A search among crystals of three elements for a given formation energy

Using PBEsol in the unnamed plane-wave code, we calculate the formation energy of 11 crystals of three elements one by one until one reaches -0.4162 eV/atom within 0.0200 eV/atom. From earlier calculations, the mean nearest-neighbour distance of each candidate is known:

| candidate | structure | mean nearest-neighbour distance (Å) |
|---|---|---|
| Mg2AsH | P4/mmm | 2.2762 |
| LuNbC2 | R-3m | 2.2705 |
| Ti2AlAg | P3m1 | 2.7553 |
| TiWC | I-4m2 | 2.0411 |
| TiTaNb2 | Heusler | 2.8187 |
| Nb2Cr3Mo | R-3m | 2.6112 |
| V3Ga3As8 | P-6 | 2.3924 |
| Al3SbAs2 | P3m1 | 2.4896 |
| GaAlP2 | P4/mmm | 2.5288 |
| Al2CuAg | Pmm2 | 2.6443 |
| Nb6AlAu | Pm-3 | 2.6486 |

Among crystals of three elements, a larger mean nearest-neighbour distance mostly goes with a higher formation energy, according to earlier results. The search uses this to pick the next candidate.

We begin with LuNbC2, which gives -0.6164 eV/atom.

The value falls short, so we move to Al3SbAs2, with a larger mean nearest-neighbour distance of 2.4896 Å. It returns -0.2976 eV/atom.

A linear estimate from the last two results suggests a mean nearest-neighbour distance of about 2.4081 Å. Among those left, V3Ga3As8 is nearest, at 2.3924 Å. Its result is 0.1267 eV/atom.

The rule of thumb fails for V3Ga3As8, whose result moves away from the target, showing that the mean nearest-neighbour distance does not settle everything. The search proceeds. Since the value lies above the target, we choose a smaller mean nearest-neighbour distance and calculate Mg2AsH (2.2762 Å), which gives -0.3994 eV/atom.

That matches the target of -0.4162 eV/atom, and the search stops after four runs.